## Search over pressure for the target mean nearest-neighbour distance of BiSbO4 (Cmmm)

This entry tracks a search for the pressure that brings the mean nearest-neighbour distance of BiSbO4 (Cmmm) to 2.029 Å, within 0.002 Å, using PBEsol calculations in VASP. Bear in mind that we can only look at 0, 4, 8 and 12 GPa, since those are the settings for which runs can be done here.

The first run, at 0 GPa, gives 2.054 Å.

The value so far is too high. Since pressure usually brings the atoms closer together, the next setting to try is 8 GPa, which gives 2.029 Å.

This is within the tolerance of the target, so the search stops here after two runs.